Finding a crystal with a set change in volume per atom among point defects in crystals that contain molybdenum

The question for this entry: which of 10 point defects in crystals that contain molybdenum has a change in volume per atom of −1.019 %, within 0.100 %? We calculate the change in volume per atom with r2SCAN+D3(BJ) in VASP 6.6.1, one candidate at a time.

The table below lists the distance to the site's neighbours of each candidate, taken from earlier calculations.

| candidate | crystal structure | defect | mean distance to neighbours (Å) |
|---|---|---|---|
| Mo2TeS3 | P3m1 | Se-doped, cell of 24 atoms | 2.514 |
| WMoTe3Se | Pm | 16.7% Bi | 2.883 |
| WMoTe2Se2 | P3m1 | I-doped, cell of 36 atoms | 2.762 |
| TiMoTe2Se2 | P3m1 | Bi-doped, cell of 24 atoms | 2.884 |
| WMoSe4 | P-6m2 | Ta-doped, cell of 24 atoms | 2.559 |
| TaReMo2S8 | Pmm2 | Br-doped, cell of 24 atoms | 2.614 |
| NbMo3S8 | Pmm2 | 12.5% P | 2.403 |
| MoTeSe | P-6m2 | Bi-doped, cell of 24 atoms | 2.868 |
| NbMoSe4 | P-6m2 | Bi-doped, cell of 24 atoms | 2.771 |
| MoTeS | P6_3mc | P-doped, cell of 24 atoms | 2.407 |

A useful guide for point defects in crystals that contain molybdenum: in earlier results, a larger distance to the site's neighbours mostly came with a larger change in volume per atom. We choose candidates with this in mind. Our first calculation is for Ta-doped WMoSe4: 0.591 %. That is too high, so next we take a crystal with a smaller distance to the site's neighbours: NbMo3S8 with 12.5% P, whose distance to the site's neighbours is 2.403 Å. It gives −0.922 %. NbMo3S8 with 12.5% P gives −0.922 %, within tolerance. We needed two runs to find it.